Finding a crystal with a given elastic constant C12 among crystals of space group P-3m1

This record follows a search through 12 crystals of space group P-3m1 for an elastic constant C12 of 180 GPa, within 7 GPa. Each candidate is calculated in turn with SevenNet-l3i5, using SevenNet.

We already have the volume per atom of every candidate from earlier calculations. These values are:

| candidate | volume per atom (Å³) |
|---|---|
| SrCd2F6 | 14.77 |
| CrMo3N4 | 9.93 |
| BaCa2F6 | 16.10 |
| PdRu | 14.80 |
| ZnCu2SiO4 | 10.94 |
| AlGaHg2O4 | 13.09 |
| Hf2NbO6 | 10.84 |
| Rb2ZnPtCl6 | 26.87 |
| In3Te2S | 28.04 |
| Cs4PtIrF12 | 20.14 |
| ScGa3Cu4O8 | 11.77 |
| BaSr2O3 | 19.05 |

In earlier results for crystals of space group P-3m1, the elastic constant C12 was mostly lower when the volume per atom was larger. The next candidate is chosen with this in mind.

We start with Cs4PtIrF12. Its elastic constant C12 is 15 GPa. The value lies below the target. The next candidate, CrMo3N4, has a smaller volume per atom of 9.93 Å³ and yields 282 GPa. From a linear estimate based on the last two results, the target should lie at a volume per atom of roughly 13.83 Å³. We take AlGaHg2O4, whose volume per atom of 13.09 Å³ is nearest, and get 99 GPa. A straight line through the two latest results meets the target at a volume per atom of about 11.69 Å³, so the next candidate is ScGa3Cu4O8, at 11.77 Å³. It yields 84 GPa. With ScGa3Cu4O8 the value moved the wrong way, despite its volume per atom. Other factors matter too, and the search goes on. Since the value falls short of the target, Hf2NbO6 was taken next because of its smaller volume per atom of 10.84 Å³. The result is 176 GPa. That matches the target of 180 GPa, so this crystal is the one sought.